# Among crystals of space group Cmmm: a crystal with a specified mean nearest-neighbour distance

The aim is to find, among 11 crystals of space group Cmmm, one with a mean nearest-neighbour distance of 2.247 Å, to within 0.030 Å. The mean nearest-neighbour distance is calculated with PBEsol in SIESTA 5.4.2, one candidate at a time. The candidates are listed below with their mean atomic mass, which is already known.

```
candidate,mean atomic mass (u)
ZrSnSe4,88
AgAu2,167
HfTiSi2O8,34
HfTiSi2,71
Zr3NbN4,53
HfMo,137
TiVO4,27
Na2YTe2F,68
W2Se3O3,82
Mg3ZnO4,25
HfSn2Pb3O9,79
```

In crystals of space group Cmmm, as earlier results show, a larger mean nearest-neighbour distance mostly accompanies a higher mean atomic mass. The search uses this as a guide.

A first calculation, for HfTiSi2O8, gives 1.840 Å. As the value is below the target, ZrSnSe4 is chosen next for its higher mean atomic mass of 88 u. It yields 2.665 Å. Drawing a straight line through the last two points gives a mean atomic mass of roughly 61 u. Nearest among the rest is Na2YTe2F (68 u), yielding 2.709 Å. The rule of thumb fails for Na2YTe2F, whose result lies further from the target. The mean atomic mass is not the only factor. The search goes on. As the value is above the target, Zr3NbN4 is chosen next for its lower mean atomic mass of 53 u. It yields 2.253 Å. The result is close enough to the target, and the search among crystals stops here.